Calculations with PBE, carried out in VASP, are used to find the biaxial strain in the (0001) plane that brings the strain normal to the plane of K3Cu3As2 (R-3m) to -1.2 %, within 0.2 %. The data cover the settings -3, -1.5, +1.5 and +3 % and no others.

At +3 %, the starting point, the result is -2.1 %. The value so far is too low. Since a crystal that is stretched in a plane usually gets thinner across it, the next setting is +1.5 %, on the side this points to. It gives -1.1 %. Here the result is close enough to -1.2 % to fall within the tolerance, which ends the search. By interpolation, the setting for exactly -1.2 % is about +1.65 %.